Finding the strain along [001] under uniaxial stress that gives WMoSe2S2 (Cm) a chosen density

The question is at which strain along [001] under uniaxial stress the density of WMoSe2S2 (Cm) reaches 7.40 g/cm³. A tolerance of 0.01 g/cm³ is allowed. Calculations with PBE+D3(BJ) in GPAW answer it. The available settings are 0, +1.2, +2.4 and +3.6 %. No others can be used.

First run: at 0 %, the value is 7.50 g/cm³. The value so far is too high. We know that stretching a crystal usually lowers its density. The next setting is therefore +1.2 %. It gives 7.45 g/cm³.

A straight line through the last two runs reaches the target at about +2.4 %. The nearest available setting is +2.4 %. It gives 7.40 g/cm³. The result is close enough to 7.40 g/cm³. No further run is needed.

Below is the complete list of runs, in the order in which they were done.

| strain (%) | density (g/cm³) |
|---|---|
| 0 | 7.50 |
| 1.2 | 7.45 |
| 2.4 | 7.40 |